**Crystals that contain lutetium: locating a crystal with a chosen effective hole mass**

The goal is an effective hole mass of 0.942 mₑ, within 0.050 mₑ. We test 15 crystals that contain lutetium one by one, using PBE in GPAW 26.7.0.

For each candidate, the band gap is known from earlier calculations. The values are as follows.

| candidate | band gap (eV) |
|---|---|
| RbLuS2 (R-3m) | 2.333 |
| LuScO3 (P3m1) | 3.559 |
| LaLu2YO6 (Pm) | 3.543 |
| LuBO3 (R-3c) | 4.973 |
| LuTa2AlSe8 (Cm) | 0.528 |
| CaLu2S4 (spinel) | 2.608 |
| LuY3Al2O9 (P31m) | 3.843 |
| Na2LaLuS4 (C2/m) | 2.410 |
| Lu2AlGaO6 (R3) | 3.949 |
| CsRbLu2Se4 (C2/m) | 1.923 |
| Lu3CuTe2S3 (P-62m) | 1.548 |
| RbLuO2 (R-3m) | 3.332 |
| Lu2HgS4 (spinel) | 0.360 |
| Lu2Y3AlO9 (P31m) | 4.298 |
| LuTa2BiSe8 (Cm) | 0.517 |

For crystals that contain lutetium, band gap and effective hole mass mostly rise together in earlier results. A larger band gap therefore suggests a larger effective hole mass.

The first candidate is LuY3Al2O9. Its effective hole mass comes out at 1.587 mₑ. This is too high, so a crystal with a smaller band gap is next: RbLuS2, with 2.333 eV. It gives 0.512 mₑ. A straight line gives about 2.937 eV for the band gap. Among the remaining crystals, CaLu2S4 (2.608 eV) is nearest. The result is 0.802 mₑ. Since the value is too low, we try RbLuO2. Its band gap of 3.332 eV is larger. The result is 0.947 mₑ. This crystal is the one sought, and the search stops.